### Which of the crystals that contain silver has the desired formation energy?

To find a formation energy of 0.302 eV/atom, within 0.060 eV/atom, among 9 crystals that contain silver, I ran PBE calculations in VASP for one candidate after another. The candidates and their known mean atomic masses are as follows.

| candidate | mean atomic mass (u) |
|---|---|
| Ag4PtIr3 (P-6m2) | 150.4 |
| Ag5Bi (R32) | 124.7 |
| NaSc2AgTe3Se (P4/mmm) | 85.3 |
| GaAgO2 (I-42d) | 52.4 |
| K3CrAgSeO8 (P3m1) | 34.6 |
| CoAg2Pb (Heusler) | 120.5 |
| Cd3CoAgAu3 (P4mm) | 136.9 |
| Ag2IBr (C2/m) | 105.6 |
| Al2AgPtRu2 (P4mm) | 93.2 |

Among crystals that contain silver, a higher mean atomic mass has generally gone together with a higher formation energy in earlier results. The selection here is guided accordingly. The calculation for GaAgO2, the first candidate, gives -1.162 eV/atom. The value is too low. Moving to a higher mean atomic mass, the next candidate was Cd3CoAgAu3, with 136.9 u, and it gave 0.049 eV/atom. That is too low, so the next candidate should have a higher mean atomic mass: Ag4PtIr3, at 150.4 u. It gave 0.277 eV/atom. That matches the target of 0.302 eV/atom, so this crystal is the one looked for.